The target is a volume per atom of 13.84 Å³ ± 0.05 Å³ for WMoO6 (P4/mmm). The required pressure is found from MACE-MPA-0 runs in MACE 0.3.16. The accessible settings are restricted to 0, 4, 8 and 16 GPa.

The first run, at 0 GPa, gives 14.34 Å³. The result so far is too high. Given that pressure lowers the volume per atom, 4 GPa is run next and yields 14.06 Å³.

The last two results, joined by a straight line, meet the target near 7.1 GPa. At 8 GPa, the closest available setting, the value is 13.81 Å³. This satisfies the tolerance, and the search is complete after three runs.